# Matching a wanted density for Ge2SnSe3 (P-3m1) by adjusting the biaxial strain in the (0001) plane

Target: a density of 5.628 g/cm³ for Ge2SnSe3 (P-3m1), give or take 0.010 g/cm³. The setting to find is the biaxial strain in the (0001) plane. Calculations are done with PET-MAD-S 1.6 in UPET. The available settings are 0, +1, +2 and +3 %. There are no runs at any other setting.

At 0 %, the result is 5.769 g/cm³. Current value: too high. The physics says that stretching a crystal usually lowers its density, so the next setting is +2 %, and it yields 5.653 g/cm³. The last step helped but fell short, so +3 % next. It gives 5.597 g/cm³. The results for +2 % and +3 %, two neighbouring settings, lie on either side of 5.628 g/cm³. Neither is within the tolerance. Closest is +2 %, at 5.653 g/cm³. Joining the two results with a straight line, the target is reached at about +2.4 %.